# HfTiSe4 (P-4m2): locating the pressure that yields a chosen lattice parameter c

The question is at which pressure the lattice parameter c of HfTiSe4 (P-4m2) reaches 6.38 Å, within 0.01 Å. Calculations with PET-OMAD-S in UPET 0.3.1 are used to answer it. The accessible settings are limited to 0, 2, 4 and 6 GPa, and the answer is therefore confined to these values.

The first run, at 0 GPa, gave 6.57 Å. Since the value so far is too high and pressure usually shortens the lattice parameters, the search continued with 2 GPa. This run gave 6.49 Å. The last two results, joined by a straight line, indicate roughly 4.8 GPa. At 4 GPa, the closest setting, the result was 6.42 Å. According to a linear estimate based on the last two runs, the target lies at about 5.1 GPa. The nearest possible setting is 6 GPa, and it gave 6.36 Å. No available setting gives a result within the tolerance. The two settings on either side of the target of 6.38 Å are 4 GPa and 6 GPa, and the closer of them is 6 GPa, which gave 6.36 Å. Linear interpolation between their results indicates a setting of about 5.3 GPa.